# Choice of biaxial strain in the (0001) plane for a set volume per atom of Hg2SeS (P3m1)

Which biaxial strain in the (0001) plane gives Hg2SeS (P3m1) a volume per atom of 27.5 Å³? The tolerance is 0.1 Å³. Runs with PBEsol in Quantum ESPRESSO 7.5 settle this. Runs are available only at the following settings: -2.4, -1.2, 0, +1.2 and +2.4 %.

The first run, at 0 %, gives 27.2 Å³. The value so far is too low. It is known that stretching a crystal usually gives it more volume. The next setting is chosen on the side this points to. That setting is +1.2 %. It gives 27.5 Å³. This value counts as a match for the target of 27.5 Å³. The search ends here.